**The strain normal to the plane of MnS (rock salt) as a function of the biaxial strain in the (001) plane**

Using MACE with MACE-MPA-0, we search for the biaxial strain in the (001) plane at which the strain normal to the plane of MnS (rock salt) equals 1.24 % to within 0.10 %. Keep in mind that runs are possible at -2.4, -1.2, +1.2 and +2.4 % and at no other settings.

We begin at +1.2 %, which gives -0.61 %. The result is too low. Physics helps with the next choice here: a crystal that is stretched in a plane usually gets thinner across it. Following this, we move to -2.4 %, which gives 1.28 %. Since this falls within the tolerance, the search ends after two runs.